Suppose we want the minimum direct gap of YH2Cl (P6/mmm) to be 1.51 eV, within 0.09 eV. At which thickness of a film with (11-20) faces does this happen? We find out through calculations with LDA, run in SIESTA 5.4.2. The structures used here were not relaxed with the same method but had been relaxed beforehand with r2SCAN. Only 3.8, 7.6, 11.4 and 15.2 Å are available as settings for the runs, and any answer must be chosen from among them.

Our first calculation, at 11.4 Å, yields 0.90 eV.

The value falls short of the target, but we need a second point to see the trend. At 7.6 Å we obtain 1.50 eV. That result is close enough to the target, 1.51 eV, and the search ends after two runs.